Among 11 crystals of space group P-3m1, we looked for one with a volume per atom of 25.49 Å³, within 0.50 Å³. The volume per atom was calculated with PET-OMAD-S in UPET 0.3.1, candidate by candidate. The table below lists the known mean atomic mass of each candidate.

```
candidate	mean atomic mass (u)
MgPb2Se3	113
Cd3SeS2	80
Ga3Cu2	67
Lu2O3	80
TaNbPb2S4	102
YGa5N6	43
Ba2SrSi6	59
La2SO2	68
YNbBe2Si2	43
TiNb3Al2C2	51
Ba2TiSbS6	64
```

For crystals of space group P-3m1, earlier data linked mean atomic mass and volume per atom. A higher mean atomic mass mostly came with a larger volume per atom. That guided which candidate we tried.

1. The first candidate was La2SO2. Its volume per atom came out as 19.61 Å³.
2. The result was below the target. We chose TaNbPb2S4, whose mean atomic mass was higher at 102 u. It gave 21.30 Å³.
3. This was too low. We picked MgPb2Se3, with a higher mean atomic mass of 113 u. The result was 25.65 Å³.

This crystal met the target of 25.49 Å³. The search ended.